Calculations with PBEsol, run in Quantum ESPRESSO 7.5, were used to find the share of Cd replaced by Si that brings the density of states near the Fermi level of TiCdNi (P-62m) to 0.93 states/eV per atom, allowing a deviation of 0.02 states/eV per atom. Calculations for this entry are available only at 0, 33.3, 66.7 and 100 %.

A first calculation at 66.7 % returns 0.67 states/eV per atom. The value is too low so far, and with a single data point the direction is not yet known. The second run, at 33.3 %, comes out at 0.77 states/eV per atom. Still short of the target after a step in the right direction, the next run goes on to 0 % and gives 0.94 states/eV per atom. This meets the target of 0.93 states/eV per atom within the tolerance, and the search is complete.